**Crystals that contain niobium screened for elastic constant C33**

Which of 11 crystals that contain niobium has an elastic constant C33 of 486.03 GPa within 9.00 GPa? Candidates are calculated one after the other with PET-OMAD-S in UPET 0.3.1.

Values of formation energy for each candidate, from earlier calculations, are listed below.

```
candidate  structure  formation energy (eV/atom)
Nb4PC2S        P-6m2                       -0.91
Sc2TaNbN4      P-6m2                       -1.70
TaNb2N3          R32                       -1.36
TaNb2WP4         R3m                       -0.45
TaNbAg2       P4/mmm                        0.28
NbAlRu2       P4/mmm                       -0.57
TaNbN         P4/nmm                       -0.86
Ta2Nb2BC       P-3m1                       -0.47
NbSi3C4         P3m1                       -0.10
NbPd3         I4/mmm                       -0.47
HfNb3N4        P-6m2                       -1.47
```

The selection uses a trend from earlier results for crystals that contain niobium: where the formation energy is higher, the elastic constant C33 is mostly lower.

Starting with NbSi3C4, the result is 445.55 GPa. Too low. Moving to a lower formation energy, the next run is TaNb2WP4 (formation energy -0.45 eV/atom), with a result of 271.11 GPa. The result for TaNb2WP4 moved away from the target, contrary to the rule of thumb, so the formation energy is not the only factor. The search continues. Since the value is below the target, HfNb3N4 is chosen next for its lower formation energy of -1.47 eV/atom. It yields 484.90 GPa. The crystal therefore matches the target, and no further candidates are needed.